The volume per atom of SiO2 (rutile) as a function of the biaxial strain in the (001) plane

Our aim is a volume per atom of 8.05 Å³ for SiO2 (rutile), within 0.01 Å³, by choosing the biaxial strain in the (001) plane. We find the right setting through PBEsol calculations done with Quantum ESPRESSO. For this question, results are available only for 0, +0.8, +1.6 and +2.4 %.

Our starting point is 0 %. There the result is 7.86 Å³. We know that stretching a crystal usually gives it more volume. With the current value too low, this points to +1.6 % as the next setting, and the run there gives 8.05 Å³. That lies close enough to the target of 8.05 Å³, and the search is complete after two runs.